Among 13 crystals of space group P4/mmm that contain sulfur, we look for one with a longitudinal speed of sound within 0.1 km/s of 5.8 km/s. Calculations with SevenNet-l3i5 in SevenNet are run for one candidate at a time. From earlier calculations we know the mean nearest-neighbour distance of each candidate. These values are collected below.

```
candidate  mean nearest-neighbour distance (Å)
RbLaHf2S6                                2.673
CaHfSO2                                  2.318
Hg4Te2SeS                                2.885
LaFeSO2                                  2.239
BaCaW2S6                                 2.574
K2TaNbS6                                 2.632
Cd2TeS                                   2.905
Zn4Te2SeS                                2.670
TlBiSeS                                  2.976
Sn2TeS                                   3.059
BaSrTi2S6                                2.598
Pb2TeS                                   3.149
GePbSeS                                  2.931
```

Earlier results for crystals of space group P4/mmm that contain sulfur show that those with a larger mean nearest-neighbour distance mostly have a lower longitudinal speed of sound. This guides the choice.

We begin with K2TaNbS6. Its longitudinal speed of sound comes out as 5.5 km/s. The result is below the target. We therefore turn to a crystal with a smaller mean nearest-neighbour distance, namely BaSrTi2S6 (2.598 Å), and obtain 5.7 km/s. This is the crystal we were looking for, so the search ends here.